### The ionisation energy of Ga3AlAs4 (Cm) as a function of thickness of a film with (010) faces

For Ga3AlAs4 (Cm), we want the thickness of a film with (010) faces at which its ionisation energy equals 5.297 eV within 0.020 eV. Runs with PBE+D3(BJ) in CP2K settle this. We took the crystal structures as relaxed beforehand with PBE. Only the settings 4.1, 6.1, 8.1 and 10.2 Å were available for the calculations.

The first run, at 4.1 Å, gives 5.601 eV. Our first run used the outermost setting there is, and the value it gave is too high. That leaves just one side to explore, so we move on to 8.1 Å, which yields 5.289 eV. Since the result now agrees with the target within the tolerance, no further runs are needed.